Search over thickness of a film with (010) faces for a target work function of PtIrSi2 (P2_1/m)

Which thickness of a film with (010) faces gives PtIrSi2 (P2_1/m) a work function of 4.686 eV within 0.009 eV? Calculations with PBE in GPAW 26.7.0 answer this. Only 3.6, 5.4, 7.2 and 8.9 Å can be used as settings for the runs.

At 8.9 Å, the first calculation yields 4.867 eV.

Since the first run, at the extreme setting, came out too high, the search can only move in one direction. 5.4 Å comes next and gives 4.854 eV.

The last step helped but fell short. The run at 3.6 Å, further along, gives 4.689 eV.

This meets the target within the tolerance, which ends the search.